Finding a crystal with a set minimum direct gap among crystals that contain mercury

Among 13 crystals that contain mercury, we looked for a minimum direct gap of 1.479 eV to within 0.050 eV, calculating one candidate at a time with PW91 in FLEUR. We did not relax the structures again. They had been relaxed earlier with PBEsol.

Each candidate's mean atomic mass was available before the search:

```
candidate  structure  mean atomic mass (u)
CdHgS2        P6_3mc                  94.3
HgGeSe2       Pmn2_1                 107.8
Mg2Hg3Te5       Imm2                 128.8
HgPbS2          P3m1                 118.0
TiHgO3          R-3c                  59.3
K4HgP2          R-3m                  59.8
ZnHgS2          P3m1                  82.5
Cd2HgSeS2       Imm2                  94.8
HgAs2O6        P-31m                  49.6
MgHgSe2         P3m1                  95.7
Mg2Hg3Se5       Imm2                 104.5
ZnHgSeS          R3m                  94.3
Cd2HgTe3       I-4m2                 134.7
```

For crystals that contain mercury, earlier results indicated that the minimum direct gap is mostly smaller where the mean atomic mass is higher. The choice was guided by this.

1. First calculated was Cd2HgTe3, with a minimum direct gap of 0.183 eV.
2. This was too low, so a crystal with a lower mean atomic mass came next: K4HgP2, whose mean atomic mass is 59.8 u. It gave 1.143 eV.
3. The value was below the target. We moved to a lower mean atomic mass and took HgAs2O6 (49.6 u), which gave 1.482 eV.

That matched the target of 1.479 eV, and no further crystals were checked.